This entry determines, by calculations with PET-MAD-S 1.6 in UPET 0.3.1, the biaxial strain in the (100) plane that brings the mean nearest-neighbour distance of Na3Li3CdBr8 (C2/m) to 2.8078 Å within 0.0020 Å. Calculations are available at the following settings only: -1.5, -0.75, 0, +0.75 and +1.5 %.

The initial run is made at 0 % and gives 2.8196 Å. It is known that stretching a crystal usually moves its atoms apart. With the current value too high, the appropriate next setting is therefore −0.75 %, giving 2.8066 Å.

That result lies within the tolerance, and the search is complete. Exactly 2.8078 Å would correspond, on interpolation between the runs, to about −0.681 %.